Exercise: screening single layers for a target electron affinity

Our target is an electron affinity of 2.19 eV, with a tolerance of 0.10 eV. The candidates are 13 single layers. We compute their electron affinities one by one with HSE06@PBE in GPAW. Before these calculations, all structures had been relaxed with r2SCAN+rVV10. The table lists the band gap of each candidate. These values come from earlier calculations.

| candidate | band gap (eV) |
|---|---|
| WTe2 | 1.47 |
| GeSnS3 | 2.69 |
| SiC | 3.38 |
| Ge2Sb2Se5 | 0.89 |
| SnPbO2 | 3.40 |
| Ge2Sb2S5 | 0.97 |
| GeSnSeS | 1.39 |
| CdH2O2 | 3.89 |
| PbBr2 | 3.61 |
| PbPTe3 | 1.58 |
| SnPHO3 | 5.11 |
| TlF | 4.45 |
| MoSe2 | 1.94 |

Earlier results for single layers show a trend. Those with a larger band gap mostly have a smaller electron affinity. We use this to guide the choice. The search begins with CdH2O2, which gives 1.82 eV. Too low. Next comes SnPbO2, with a smaller band gap of 3.40 eV. It yields 1.89 eV. From the last two points, a straight line predicts a band gap of roughly 1.30 eV. The nearest remaining crystal is GeSnSeS, with 1.39 eV. It yields 3.61 eV. A linear estimate from the last two results suggests a band gap of about 3.05 eV. Among those left, SiC is nearest, at 3.38 eV. Its result is 2.12 eV. The result agrees with the target 2.19 eV within the tolerance. The search ends with this crystal after four runs.